# Controlling the minimum direct gap of InP (zinc blende) with the biaxial strain in the (001) plane

Our aim is a minimum direct gap of 1.55 eV for InP (zinc blende), within 0.02 eV, by choosing the biaxial strain in the (001) plane. We find the right setting through PBEsol0 calculations done with PySCF 2.15.1. All structures had first been relaxed with PBEsol, and the calculations were then done on those structures. We are restricted here to a fixed set of settings, namely -3, -1.5, 0, +1.5 and +3 %.

Our starting point is 0 %. There the result is 1.94 eV. Since the result is too high and one run does not show which way to move, a second run follows at +1.5 %. It yields 1.75 eV. A straight line through the last two runs reaches the target at about +3.1 %. The nearest setting available is +3 %, which gives 1.56 eV. This is within the tolerance, so the search ends here.